### Density of LiZnFe2As2 (P4mm) as a function of strain along [001] under uniaxial stress

A series of PBEsol calculations with GPAW 26.7.0 was used to identify the strain along [001] under uniaxial stress at which the density of LiZnFe2As2 (P4mm) comes to 6.64 g/cm³, within 0.01 g/cm³. Calculations are available only at the following settings: -1, 0, +1 and +2 %.

An initial calculation at 0 % yields 6.67 g/cm³. Because stretching a crystal usually lowers its density, a value that is too high indicates on which side the target lies. The next run was therefore made at +2 % and yielded 6.61 g/cm³.

The straight line through the last two points meets the target at roughly +1.0 %. We therefore ran +1 %, the nearest available setting, and obtained 6.64 g/cm³. With the target of 6.64 g/cm³ reproduced within the tolerance, the search is complete.

The table below summarizes all runs described above, in chronological order.

```
strain (%)  density (g/cm³)
0                      6.67
2                      6.61
1                      6.64
```